This section finds, by WC calculations in FLEUR, the pressure at which the minimum direct gap of Mg2GeO4 (spinel) comes within 0.020 eV of 3.492 eV. Lattice parameters and atomic positions come from an earlier relaxation with PBEsol. Calculations are available only at 0, 3, 6 and 9 GPa.

At 0 GPa, the calculation yields 3.239 eV. The value from the first run, taken at the outermost setting, was too low. This left one side of the range open, and 6 GPa was tried next, with the result 3.480 eV. This is within the tolerance of the target, and the search ends.